## Adjusting biaxial strain in the (100) plane to reach a set volume per atom in Sn3TeSe2 (I4/mmm)

The aim was to find the biaxial strain in the (100) plane at which the volume per atom of Sn3TeSe2 (I4/mmm) reached 28.8 Å³, within 0.1 Å³. Calculations with PET-MAD-S 1.6 in UPET were used to answer this. Calculations could be carried out only at -2, -1, 0, +1 and +2 %.

At 0 %, the first run gave 29.2 Å³. The current value was too high, and stretching a crystal usually gives it more volume. Accordingly, -1 % was chosen as the next setting. Its run gave 28.8 Å³. With the result within the tolerance around the target of 28.8 Å³, the search was complete after two runs.